We determine the pressure for which the heat capacity at 300 K of ZrC (rock salt) comes to 18.50 J/(K·mol of atoms), within 0.04 J/(K·mol of atoms), by a sequence of calculations with PET-OMAD-S in UPET. At settings other than 0, 4, 8, 12 and 16 GPa, no runs could be done.

The search begins at 0 GPa, where the result is 19.11 J/(K·mol of atoms).

Since the search began at an end of the range and the result there is too high, only one side of the range is left to examine. The calculation at 4 GPa gives 18.90 J/(K·mol of atoms).

Drawing a straight line through the two most recent results gives an estimate of about 11.6 GPa. At the nearest available setting, 12 GPa, the value is 18.52 J/(K·mol of atoms).

This lies within the tolerance, and the search ends after three runs.